Finding the strain along [0001] under uniaxial stress at which Sn2PbC3 (P3m1) reaches a target density

At which strain along [0001] under uniaxial stress does the density of Sn2PbC3 (P3m1) reach 7.937 g/cm³, within 0.010 g/cm³? We answer this with PBE+D3 calculations in CP2K 2026.2. Only a fixed set of settings can be used. These are -3, -2, -1 and 0 %.

We start at 0 %. The result is 7.788 g/cm³. So far the result is too low. Because stretching a crystal usually lowers its density, the next setting is −1 %. It gives 7.846 g/cm³.

We draw a straight line through the last two results. It meets the target near −2.6 %. We run at −3 %, the closest setting, and get 7.958 g/cm³. Since the target falls between the results at −3 % and −1 %, we go to −2 %. There we obtain 7.903 g/cm³. We end with the pair −3 % and −2 %. They are neighbours, and their results lie on either side of 7.937 g/cm³. Neither is within the tolerance. The closer one is −3 %, at 7.958 g/cm³. Along a straight line between the two results, the target would be reached at about −2.6 %.

All runs described above are listed here in order.

| strain (%) | density (g/cm³) |
|---|---|
| 0 | 7.788 |
| −1 | 7.846 |
| −3 | 7.958 |
| −2 | 7.903 |